At what thickness of a film with (010) faces does HfMo (Cmmm) reach a work function of 4.064 eV, to within 0.010 eV? Calculations with PBE in VASP 6.6.1 answer this. The set of possible runs is fixed: 7.4, 9.8, 12.3 and 14.7 Å.

A first calculation at 7.4 Å yields 4.246 eV. The first run used the setting at one end of the range, and its value came out too high. That leaves only the settings on one side, so 12.3 Å is tried next. It gives 3.998 eV. The runs at 7.4 Å and 12.3 Å lie on either side of the target, so the next one is at 9.8 Å, between them, giving 4.068 eV. This meets the target of 4.064 eV within the tolerance, so no further runs are needed.